Search over pressure for a prescribed volume per atom of SrMgH4 (Cmc2_1)

At which pressure does the volume per atom of SrMgH4 (Cmc2_1) come to 12.7 Å³ within 0.1 Å³? This was determined from a series of PBE calculations performed with SIESTA 5.4.2. Runs are available at 0, 2, 4 and 6 GPa and at no other settings.

A calculation at 6 GPa gives a value of 11.1 Å³. Because pressure lowers the volume per atom, a result that is too low points towards 4 GPa. The calculation at that setting gives 11.5 Å³. As the value moved towards the target without reaching it, we went on to 2 GPa, where the result is 12.0 Å³. The last two values, joined by a straight line, point to about -0.8 GPa. Since 0 GPa is the closest available setting, it was used next and gives 12.7 Å³. With the target of 12.7 Å³ now matched within the tolerance, the search ends after four runs.